Setting the volume per atom of ScInN2 (P4/mmm) through the strain along [110] under uniaxial stress

Which strain along [110] under uniaxial stress brings the volume per atom of ScInN2 (P4/mmm) to 11.852 Å³? We accept anything within 0.010 Å³. To find out, we run SevenNet-l3i5+D3(BJ) in SevenNet. There are runs at -3, -2, -1 and 0 %. Those are the only settings we can use.

We start at -3 %. The result is 11.833 Å³.

Right now we are too low. From physics, stretching a crystal usually gives it more volume. So the next run should use -2 %. That run gives 11.885 Å³. The search ends without a match. The results for -3 % and -2 % lie on either side of 11.852 Å³. These settings are neighbours, and neither is within the tolerance. -3 % is closest, with 11.833 Å³. Between them, a straight line crosses the target at about -2.6 %.